Using Quantum ESPRESSO 7.5 with PBE, candidates from 10 crystals of space group Pmmm that contain molybdenum are calculated one by one until one has a density of states near the Fermi level of 1.08 states/eV per atom within 0.02 states/eV per atom. Each candidate's mean nearest-neighbour distance, known from earlier calculations, is shown in the table.

```
candidate   mean nearest-neighbour distance (Å)
CoNiMo2                                  2.6173
ZrHf2MoSi4                               2.6643
NbCoRuMo                                 2.6997
TaCoRuMo                                 2.6930
CoRuMo2Si2                               2.4273
TiCoRuMo                                 2.6521
Hf2NbMoSi4                               2.6088
CoRuWMo                                  2.6915
Hf2TiMoSi4                               2.6073
Hf2VMoSi4                                2.5702
```

Earlier results for crystals of space group Pmmm that contain molybdenum show that those with a larger mean nearest-neighbour distance mostly have a higher density of states near the Fermi level. This guides the choice.

1. Starting with NbCoRuMo gives 1.11 states/eV per atom.
2. Too high. Turning to a smaller mean nearest-neighbour distance, the next candidate is CoRuWMo (2.6915 Å), which gives 0.86 states/eV per atom.
3. Below target, so the search moves to a larger mean nearest-neighbour distance: TaCoRuMo at 2.6930 Å gives 1.07 states/eV per atom.

The search ends here, after three runs: this crystal meets the target, 1.08 states/eV per atom.